Using PBEsol in the unnamed code, we search 12 crystals of three elements for one with an elastic constant C11 of 386.6 GPa, allowing a deviation of 10.0 GPa. Candidates are calculated one at a time. Earlier calculations give the volume per atom for every candidate, as shown in the following table.

```json
[
  {"candidate": "Pb2SeS", "structure": "P3m1", "volume per atom (Å³)": 33.2},
  {"candidate": "TaSiC2", "structure": "P6_3mc", "volume per atom (Å³)": 12.2},
  {"candidate": "Hg3TeS2", "structure": "P3m1", "volume per atom (Å³)": 28.2},
  {"candidate": "RbBiO2", "structure": "R-3m", "volume per atom (Å³)": 18.3},
  {"candidate": "TiTaAl2", "structure": "P4/mmm", "volume per atom (Å³)": 16.1},
  {"candidate": "Al2CoW", "structure": "P4/mmm", "volume per atom (Å³)": 13.2},
  {"candidate": "HfSiS", "structure": "P4/nmm", "volume per atom (Å³)": 16.2},
  {"candidate": "PdRuSi2", "structure": "P4/mmm", "volume per atom (Å³)": 13.1},
  {"candidate": "ThPtSn", "structure": "half-Heusler", "volume per atom (Å³)": 25.5},
  {"candidate": "LiTa2Mo", "structure": "Heusler", "volume per atom (Å³)": 15.9},
  {"candidate": "Ti7VC4", "structure": "R3m", "volume per atom (Å³)": 12.7},
  {"candidate": "WMoN2", "structure": "P-3m1", "volume per atom (Å³)": 9.9}
]
```

The choice of candidate is guided by earlier results for crystals of three elements, in which a larger volume per atom mostly came with a lower elastic constant C11.

1. The search starts with TiTaAl2, which gives 288.0 GPa.
2. The value falls short of the target, so we go to a smaller volume per atom. For TaSiC2 (volume per atom 12.2 Å³), the result is 392.4 GPa.

That is close enough to 386.6 GPa, and the search among the crystals is complete.